Solving for pressure at a prescribed density of CoSi2 (Fm-3m)

For CoSi2 (Fm-3m), which pressure gives a density of 5.92 g/cm³ within 0.06 g/cm³? Calculations with PBE in the unnamed code decide. Runs can be made only at -2, -1, 0, 1.8, 4.2, 9, 18, 30, 45 and 60 GPa.

Starting at 0 GPa: 4.96 g/cm³. The value is too low. Given that pressure raises the density, the appropriate next setting is 9 GPa. The run with 9 GPa gives 5.19 g/cm³. The linear estimate is about 37.6 GPa, and the nearest setting available is 45 GPa. It gives 5.89 g/cm³. This is within the tolerance, and the search ends.